Electron affinity across films with (110) faces: finding a match to the target

Out of 13 films with (110) faces, which one has an electron affinity of 0.5 eV within 0.1 eV? Candidates are calculated one at a time with r2SCAN in GPAW to answer this.

From earlier calculations, the mean nearest-neighbour distance of each candidate is already known:

| candidate | crystal structure | film | mean nearest-neighbour distance (Å) |
|---|---|---|---|
| TiRhAs(110) | half-Heusler | 4.1 Å | 2.39 |
| AlP(110) | zinc blende | 7.8 Å | 2.33 |
| MgSnAs2(110) | I-42d | 6.5 Å | 2.57 |
| NaBr(110) | rock salt | 6.3 Å | 2.92 |
| RbBr(110) | rock salt | 12.4 Å | 3.40 |
| ZnS(110) | zinc blende | 5.7 Å | 2.27 |
| HgSe(110) | zinc blende | 4.3 Å | 2.59 |
| NaI(110) | rock salt | 11.3 Å | 3.15 |
| LiI(110) | rock salt | 8.5 Å | 2.78 |
| SrCaPCl(110) | P4/mmm | 15.2 Å | 2.88 |
| GaAs(110) | zinc blende | 6.0 Å | 2.45 |
| CsCl(110) | CsCl type | 11.2 Å | 3.54 |
| BSb(110) | zinc blende | 7.4 Å | 2.22 |

Among films with (110) faces, earlier results indicate that a larger mean nearest-neighbour distance usually goes with a smaller electron affinity. That trend is used to guide the search.

The first candidate is GaAs(110), and its electron affinity comes out at 4.7 eV. That is too high, so the next candidate should have a mean nearest-neighbour distance that is larger: CsCl(110), with 3.54 Å. It gives 0.5 eV. Since this meets the target value 0.5 eV, the search is finished.